## Search among crystals that contain sodium for a target mean nearest-neighbour distance

The task is to find which of 13 crystals that contain sodium has a mean nearest-neighbour distance of 2.86 Å, to within 0.05 Å. The mean nearest-neighbour distance is calculated for one candidate at a time with PBE in GPAW 26.7.0.

The candidates and their known mean atomic masses are listed below.

| candidate | mean atomic mass (u) |
|---|---|
| Na3BiO4 (P2/c) | 43 |
| NaMnFeO4 (Imma) | 28 |
| NaAgHI (P4mm) | 65 |
| Na4BiSb3Se8 (R-3m) | 81 |
| NaLaTi2O6 (I-42m) | 35 |
| NaSnSb (P6_3mc) | 88 |
| Na3Sb (Pmm2) | 48 |
| NaCuHg (P-6m2) | 96 |
| Na2YAuI6 (Fm-3m) | 109 |
| Na2Te (antifluorite) | 58 |
| Na2LiBi3S6 (C2/m) | 73 |
| NaNbO3 (Amm2) | 33 |
| KNaSe (Pnma) | 47 |

Earlier results for crystals that contain sodium show that those with a higher mean atomic mass mostly have a larger mean nearest-neighbour distance. This guides the choice of candidates. First candidate: NaNbO3, giving a mean nearest-neighbour distance of 2.00 Å. The value falls short of the target. We therefore moved to Na2LiBi3S6, whose mean atomic mass is higher at 73 u, and obtained 2.84 Å. This crystal meets the requirement, and no further candidates need checking.